Suppose a density of 4.121 g/cm³ is required, within 0.100 g/cm³. Which of 12 crystals of space group R3m that contain sulfur provides it? We calculate candidates one at a time, using VASP with HSE06.

For every candidate, the mean atomic mass is known in advance:

```
candidate   mean atomic mass (u)
AgBiS2                        95
ScCdPS                        55
Zn3Hg2Se4S                    95
Zn3Be2Se4S                    56
Mg2Zn3Se4S                    59
Mg2Zn2SeS3                    44
ZnHgS2                        83
InCdPS                        73
CuSiBiS                       83
ZnGa4As4S                     68
GaHgSbS                      106
ZnIn4As4S                     86
```

Here we rely on earlier results for crystals of space group R3m that contain sulfur, in which a higher mean atomic mass mostly goes together with a higher density.

We begin with ZnIn4As4S and obtain 5.279 g/cm³. To bring the value down, ZnGa4As4S is calculated (mean atomic mass 68 u, lower): 5.024 g/cm³. Too high, then. Next is ScCdPS, whose mean atomic mass of 55 u is lower, and it yields 3.557 g/cm³. By a straight line through the two latest results, the target lies near a mean atomic mass of 60 u. Trying Mg2Zn3Se4S (59 u) gives 4.164 g/cm³. Since this crystal meets the target, the search is complete after four runs.